**Identifying a crystal with the required Young's modulus among crystals of three elements**

This section describes a search among 10 crystals of three elements for one whose Young's modulus equals 136.89 GPa, within 8.00 GPa. Each candidate is calculated individually with MACE-MPA-0 in MACE.

The following table gives the mean nearest-neighbour distance of each candidate, taken from previous calculations.

```json
[
  {"candidate": "FeNi3S8 (R-3)", "mean nearest-neighbour distance (Å)": 2.1785},
  {"candidate": "Ni3Si2Ge (Pmm2)", "mean nearest-neighbour distance (Å)": 2.3600},
  {"candidate": "ZnCoTe2 (R-3m)", "mean nearest-neighbour distance (Å)": 2.6899},
  {"candidate": "Ti3Mo2N5 (I4/mmm)", "mean nearest-neighbour distance (Å)": 2.1153},
  {"candidate": "CrAl2B6 (R-3m)", "mean nearest-neighbour distance (Å)": 1.8854},
  {"candidate": "GdAl3Ni (I4mm)", "mean nearest-neighbour distance (Å)": 2.4865},
  {"candidate": "AuPdSn2 (P-31m)", "mean nearest-neighbour distance (Å)": 2.8008},
  {"candidate": "ZrWSi4 (F222)", "mean nearest-neighbour distance (Å)": 2.5924},
  {"candidate": "Ti7Al4Cu3 (P4mm)", "mean nearest-neighbour distance (Å)": 2.7559},
  {"candidate": "Y4P2O3 (P-6m2)", "mean nearest-neighbour distance (Å)": 2.4405}
]
```

Previous calculations on crystals of three elements show a tendency for the Young's modulus to be lower when the mean nearest-neighbour distance is larger. This tendency informs the choice of the next candidate.

1. Ti3Mo2N5 is taken as the first candidate. The calculated Young's modulus is 260.75 GPa.
2. Since the result exceeds the target, the next candidate should have a larger mean nearest-neighbour distance. ZrWSi4, at 2.5924 Å, is selected and yields 267.50 GPa.
3. The calculation for ZrWSi4 moves the result away from the target. Since this contradicts the rule of thumb, the mean nearest-neighbour distance cannot be the only relevant factor. The search proceeds with the remaining candidates. As the result is too high, a candidate with a larger mean nearest-neighbour distance is taken next. For Ti7Al4Cu3 (2.7559 Å), the calculation gives 142.31 GPa.

This is the crystal that was sought, and the search concludes here.